At what pressure does the lattice parameter a of MgAgSb (half-Heusler) come to 6.3419 Å, within 0.0100 Å? To answer this, we carried out PBEsol calculations with VASP. Runs could be performed only at 0, 1.5, 3 and 6 GPa.

The search begins at 3 GPa, with a result of 6.3845 Å. At this point the value is too high. It is known that pressure usually shortens the lattice parameters. Following this, we chose 6 GPa, which gives 6.3121 Å. None of the settings reaches the target of 6.3419 Å within the tolerance. It lies between the results for the neighbours 3 GPa and 6 GPa. Of these, 6 GPa is closer, giving 6.3121 Å, and a straight line between the two results reaches the target at about 4.8 GPa.